The target is a band gap of 2.4 eV, with a tolerance of 0.2 eV. The candidates are 15 crystals of space group Imm2. The band gap comes from HSE06 calculations in VASP, one crystal at a time. The geometries used here come from an earlier relaxation with PBE. For all candidates, the mean atomic mass is known in advance. It is listed here.

| candidate | mean atomic mass (u) |
|---|---|
| Si2Ge3Sn | 65.5 |
| GeBi2Te3Se | 136.1 |
| Al4InSb5 | 83.2 |
| TaNbN2 | 75.5 |
| LaLuAl2O6 | 46.4 |
| LuScTa2O8 | 59.2 |
| LaAl2BiO6 | 49.8 |
| Al5SbAs3P | 51.2 |
| Sn5Se2S3 | 84.8 |
| K2NaLiAu4S4 | 85.4 |
| NaLaZr2O6 | 44.0 |
| Li3SnC2 | 27.3 |
| TaNbSb2 | 129.3 |
| HfTiPb2O6 | 73.7 |
| SrTiAl2O6 | 28.5 |

Earlier results for crystals of space group Imm2 show that a higher mean atomic mass mostly goes with a smaller band gap. This guides the choice of candidates.

The search starts with Al5SbAs3P. The result is 1.8 eV. The value falls short. Moving to a lower mean atomic mass, the next candidate is NaLaZr2O6 (44.0 u). It gives 5.3 eV. The last two points, joined by a straight line, reach the target near a mean atomic mass of 50.0 u. LaAl2BiO6 is the nearest candidate left (49.8 u). It gives 4.1 eV. This search ends with no crystal found. It used three runs. The wanted mean atomic mass is expected between 49.8 u and 51.2 u, based on the results and the search rule. The candidates not yet computed all fall outside that range. The best result is 1.8 eV, obtained for Al5SbAs3P.